### Looking through crystals of three elements for the right effective electron mass

This example shows how to search 9 crystals of three elements for an effective electron mass of 0.624 mₑ, to within 0.020 mₑ, by calculating the effective electron mass of one candidate at a time with PBE+D3(BJ) in CP2K. Here is the band gap of each candidate, as found in earlier calculations.

| candidate | band gap (eV) |
|---|---|
| Al2AsP (R3m) | 1.4 |
| RbAgBr2 (P-3m1) | 2.1 |
| In6Se5S (Cm) | 0.4 |
| Li2ClF (P4/mmm) | 6.8 |
| SnSiO4 (C2) | 2.5 |
| HgPbSe2 (P3m1) | 0.5 |
| Zn3Te2Se (P3m1) | 0.6 |
| AlGa2As3 (C222_1) | 0.9 |
| GaInP2 (R3m) | 0.6 |

We can use earlier results for crystals of three elements here: those with a larger band gap mostly have a larger effective electron mass, so this guides the choice. The search starts with RbAgBr2, for which we obtain 0.292 mₑ. Since the value is too low, we look for a larger band gap. Li2ClF has 6.8 eV, and its result is 0.611 mₑ. The result is near enough to 0.624 mₑ, and this crystal is the one we wanted.